The band gap of 12 crystals of space group Cm is calculated one by one with PBEsol in GPAW until one comes to 3.107 eV within 0.100 eV. Before these calculations, all structures had been relaxed with LDA.

For every candidate the mean atomic mass is available beforehand:

```
candidate      mean atomic mass (u)
GaInCd3SnO8                    54.9
Cr3Ag3Te3Se2S                  87.7
Y4ZrHfSi2O14                   41.2
Ge2Sb2Se5                      87.1
Si7Ge8C                        49.4
Be6Te5Se                       64.3
TiZnTeO6                       37.4
MgZnO2                         30.4
TiZnWO6                        43.7
MgVPO6                         22.5
Ge4SN4O                        39.5
Ga3AlAs4                       67.0
```

Among crystals of space group Cm, a higher mean atomic mass has mostly gone with a smaller band gap in earlier results. The choice of the next candidate relies on this, within crystals of space group Cm only.

The first candidate is Y4ZrHfSi2O14, with a band gap of 4.717 eV. The result exceeds the target. Next is Be6Te5Se, whose mean atomic mass is higher at 64.3 u, and it gives 3.119 eV. The search stops here, since this crystal meets the target. Total: two runs.